Choice of biaxial strain in the (100) plane to reach a specified band gap for W2Se3S (C2/m)

Using GPAW 26.7.0 with r2SCAN+D3(BJ), a series of runs is made to locate the biaxial strain in the (100) plane at which the band gap of W2Se3S (C2/m) matches 0.688 eV to within 0.020 eV. Runs may be carried out at 0, +1, +2 and +3 %, and at no other settings.

At +1 %, the starting point, the result is 0.993 eV. That is too high, but which way to go is not yet known from one run. A trial at +3 % gives 0.689 eV. With this the target of 0.688 eV is met to within tolerance, and no further runs are needed.